This page records a search for the biaxial strain in the (001) plane that brings the mean nearest-neighbour distance of MgSiAs2 (I-42d) to 2.4189 Å (tolerance 0.0020 Å), using B3PW91 as implemented in VASP. Runs can be carried out at -3, -1.5, 0, +1.5 and +3 % and at no other settings.

Starting at 0 %, the calculation returns 2.4280 Å.

So far the value is too high. It is known that stretching a crystal usually moves its atoms apart. The search therefore continues with -1.5 %, and the result is 2.4198 Å.

The result is within the tolerance, so no further runs are needed. The search required two runs in total.